**Screening crystals of space group R-3 by their Debye temperature**

Which of these 10 crystals of space group R-3 has a Debye temperature of 540 K, within 10 K? The Debye temperature is calculated for one candidate at a time with PET-OMat-S in UPET 0.3.1. Earlier calculations give the mean nearest-neighbour distance for each candidate:

```
candidate,mean nearest-neighbour distance (Å)
AlRuBi2O6,2.042
Na2WSnO6,2.043
HfNiO3,2.042
Li2NbBiO6,1.985
ZnNiC2O6,1.462
Pd4PtRuBi6,2.809
V6WN7,2.025
FeNiC2O6,1.466
KSbN2O8,1.557
Ni3PtAs8,2.415
```

The choice is guided by earlier results for crystals of space group R-3. There, crystals with a larger mean nearest-neighbour distance mostly had a lower Debye temperature.

First up is KSbN2O8, with a Debye temperature of 428 K.

The result is too low. We move to ZnNiC2O6, whose mean nearest-neighbour distance is smaller at 1.462 Å, and get 590 K.

By a linear estimate, the target needs a mean nearest-neighbour distance of about 1.491 Å. Among the remaining crystals, FeNiC2O6 is closest at 1.466 Å. Its result is 579 K.

After three runs, nothing fits. Judging from the results and the search rule, the mean nearest-neighbour distance we need should lie between 1.466 Å and 1.557 Å, and no candidate left to try has a value there. Nearest was FeNiC2O6, with 579 K.